Finding the share of Hg replaced by Zn that gives KHgSb (P-6m2) a chosen lattice parameter c

The share of Hg replaced by Zn is adjusted until the lattice parameter c of KHgSb (P-6m2) lies within 0.0020 Å of 5.4146 Å. Each run uses PBE as implemented in VASP. The calculations are available only at the following settings: 0, 33.3, 66.7 and 100 %.

The initial setting is 0 %. It gives 5.3978 Å.

The first run was made at an extreme setting. Its result was too low. This left only the settings on one side as candidates. The next choice was 33.3 %, which gave 5.4136 Å. The result meets the target of 5.4146 Å within the tolerance. No further run is needed, and the search ends after two runs.